**Picking one of the crystals that contain tin by its elastic constant C11**

Our candidates are 11 crystals that contain tin. The goal is an elastic constant C11 of 62.36 GPa, within 10.00 GPa. Each calculation uses PET-MAD-S 1.6 in UPET and covers one crystal.

The table below lists the mean nearest-neighbour distance for every candidate, taken from earlier calculations.

```
candidate          structure  mean nearest-neighbour distance (Å)
ZnCdSn2As4               I-4                                 2.53
Cu2AgAuSn2              I4mm                                 2.70
Ba2ZrSnO6             P4/mmm                                 2.25
Ge3Sn3P2N6               P-6                                 1.97
NaSnBr2F              P4/mmm                                 2.80
Si4GeSn                 P3m1                                 2.41
SrSnO3      cubic perovskite                                 2.20
Ca2SnPCl3             P4/mmm                                 2.80
Mg4SnN4                P-43m                                 2.08
SiSnP2                 I-42d                                 2.39
YSn3              Cu3Au type                                 3.32
```

Among crystals that contain tin, a larger mean nearest-neighbour distance mostly goes with a lower elastic constant C11, according to earlier results. That helps us pick the next candidate.

1. First up is Mg4SnN4, with an elastic constant C11 of 235.16 GPa.
2. That is too high. So next we pick a crystal with a larger mean nearest-neighbour distance: NaSnBr2F, at 2.80 Å. It gives 59.79 GPa.

So the search ends here, after two runs. This is the crystal we wanted.